Goal: a density of 7.291 g/cm³ for Hg2TeS (P-4m2), within 0.004 g/cm³, by choice of biaxial strain in the (001) plane. The runs are done with PBE in CP2K. The choice of settings is limited to -1, -0.5, 0, +0.5 and +1 %.

At -1 %, the first calculation yields 7.313 g/cm³.

The value so far is too high. Since stretching a crystal usually lowers its density, the next run uses 0 %. It gives 7.267 g/cm³.

A straight line through the last two runs reaches the target at about -0.52 %. The nearest available setting is -0.5 %, which gives 7.290 g/cm³.

The run at -0.5 % gives 7.290 g/cm³ and meets the target. In total the search needed three runs.